**Finding the share of Zr replaced by Ti that gives ZrTe (WC type) a chosen density of states near the Fermi level**

The question for ZrTe (WC type) is at which share of Zr replaced by Ti its density of states near the Fermi level reaches 0.355 states/eV per atom, within 0.005 states/eV per atom. We answer it with PBE calculations in Quantum ESPRESSO 7.5. We cannot choose the setting freely, because runs are possible only at 0, 5.56, 12.5 and 25 %.

The first run, at 0 %, gives 0.302 states/eV per atom. Since the first run, made at the end of the range, gave a value that was too low, every setting that could raise it lies on the same side. We take 12.5 % next and find 0.352 states/eV per atom. With this value inside the tolerance, the search is complete after two runs.